For Ba2ZrPbO6 (P4/mmm), I searched for the strain along [001] under uniaxial stress that gives a band gap of 1.012 eV within 0.030 eV, using calculations with PBE in GPAW. The atomic positions and cell shapes come from a relaxation that I had done before with PBEsol. My calculations are limited to the settings -3, -1.5, 0, +1.5 and +3 %.

My first run, at 0 %, gave 0.661 eV. With the value too low and only one point so far, I needed a second run to see the trend. At -3 % I got 0.997 eV. That is close enough to the target of 1.012 eV, and the search ended after two runs.